## CsCdBr3 (P6_3/mmc) with the shear strain between [11-20] and [1-100] varied to match a required band gap

We wanted to find the shear strain between [11-20] and [1-100] at which the band gap of CsCdBr3 (P6_3/mmc) came to 2.736 eV, within 0.006 eV, and answered this with PBEsol calculations in GPAW. Only 0, +1.8, +3.6 and +5.4 % were open to calculation, so the answer had to be chosen from among these values.

A first run was made at +1.8 %. It gave 2.814 eV.
As the first value was too high and its trend unknown, a second run was made at 0 %, which gave 2.848 eV.
Drawing a straight line through the last two results, we estimated the target at about +5.9 %. We ran at +5.4 %, the nearest available setting, and obtained 2.735 eV.
The result was close enough to 2.736 eV, within the tolerance, and the search stopped here.